**Finding the pressure that gives Sr2ZrSnO6 (P4/mmm) its desired mean nearest-neighbour distance**

The aim here is to find the pressure at which Sr2ZrSnO6 (P4/mmm) attains a mean nearest-neighbour distance of 2.192 Å, to within 0.002 Å. The answer comes from calculations with PET-OMat-S, run in UPET. Within this study, a crystal can be computed at 0, 3, 6 and 9 GPa only.

The first run, at 0 GPa, gives 2.232 Å. It is well established that pressure usually brings the atoms closer together. As the current result was too high, the setting 6 GPa was the sensible next choice, and it returned 2.205 Å. A linear estimate from the two most recent results points to roughly 8.9 GPa. The closest setting that can be used is 9 GPa, and it yields 2.193 Å. That meets the target: at 9 GPa, the value is 2.193 Å, and the search ends after three runs.

Taken together, the runs described above are set out in the table that follows, in chronological order.

```
pressure (GPa)  mean nearest-neighbour distance (Å)
0                                             2.232
6                                             2.205
9                                             2.193
```